**Elastic constant C11 across a set of crystals of three elements**

Among 12 crystals of three elements, a crystal with an elastic constant C11 within 10 GPa of 296 GPa is sought. Each candidate is calculated in turn with MACE-MPA-0, using MACE. The table below lists the mean nearest-neighbour distance of each candidate from earlier calculations.

```json
[
  {"candidate": "CdCu7O8 (P3m1)", "mean nearest-neighbour distance (Å)": 1.975},
  {"candidate": "HfGeN2 (P4/mmm)", "mean nearest-neighbour distance (Å)": 2.254},
  {"candidate": "TiHgPt2 (Heusler)", "mean nearest-neighbour distance (Å)": 2.819},
  {"candidate": "Mg2AgPt (P4/mmm)", "mean nearest-neighbour distance (Å)": 2.787},
  {"candidate": "PrMg2Cd (Heusler)", "mean nearest-neighbour distance (Å)": 3.151},
  {"candidate": "Mn2Zn3Ni (P4/mmm)", "mean nearest-neighbour distance (Å)": 2.588},
  {"candidate": "In7Au4Sn (P-43m)", "mean nearest-neighbour distance (Å)": 2.901},
  {"candidate": "ScTaO4 (I-4m2)", "mean nearest-neighbour distance (Å)": 2.006},
  {"candidate": "NbCoGe (half-Heusler)", "mean nearest-neighbour distance (Å)": 2.485},
  {"candidate": "MgHgS2 (R3m)", "mean nearest-neighbour distance (Å)": 2.502},
  {"candidate": "LiCo2Sn (Heusler)", "mean nearest-neighbour distance (Å)": 2.581},
  {"candidate": "BaTaO3 (cubic perovskite)", "mean nearest-neighbour distance (Å)": 2.238}
]
```

Among crystals of three elements, a larger mean nearest-neighbour distance has mostly gone with a lower elastic constant C11 in earlier results, and the search uses this as a guide.

For the first candidate, Mg2AgPt, the elastic constant C11 comes out as 104 GPa.

The result falls short of the target. The next candidate therefore has a smaller mean nearest-neighbour distance: ScTaO4 (2.006 Å), which gives 337 GPa.

From a straight line through the two latest results, the target corresponds to a mean nearest-neighbour distance of roughly 2.143 Å. Among the remaining crystals, BaTaO3 (2.238 Å) is closest. Its result is 297 GPa.

This crystal meets the target of 296 GPa within the tolerance, and the search stops.